Finding the biaxial strain in the (0001) plane that gives AlBN2 (R3m) a target maximum zone-centre phonon frequency without LO shift

The aim is to find the biaxial strain in the (0001) plane at which AlBN2 (R3m) has a maximum zone-centre phonon frequency without LO shift of 1028.1 cm⁻¹ (tolerance 0.5 cm⁻¹). Calculations were run with r2SCAN in VASP. The available settings are limited to -2, -1, 0, +1 and +2 %.

Starting at -2 %, the value obtained is 1031.7 cm⁻¹.

The first run used a setting at one end of the available range, and its value was too high. Only settings on one side therefore remain, and the next is -1 %, which gives 1027.9 cm⁻¹. The value is accepted, being within the tolerance, and the search ends.